This section looks for the pressure that brings the lattice parameter a of KScHf2O6 (Amm2) to 8.067 Å within 0.006 Å. Each run is a PET-MAD-S 1.6 calculation in UPET 0.3.1. The available settings are 0, 2.5, 5, 7.5 and 10 GPa. Nothing in between can be computed.

The first run, at 2.5 GPa, gives 8.130 Å.

A value that is too high has to be corrected, and because pressure usually shortens the lattice parameters, the correction means going to 5 GPa. That run gives 8.099 Å.

From the last two runs, a linear estimate puts the target at roughly 7.6 GPa. We run at 7.5 GPa, as close as we can get, and obtain 8.070 Å.

That falls within the tolerance, so the search is finished.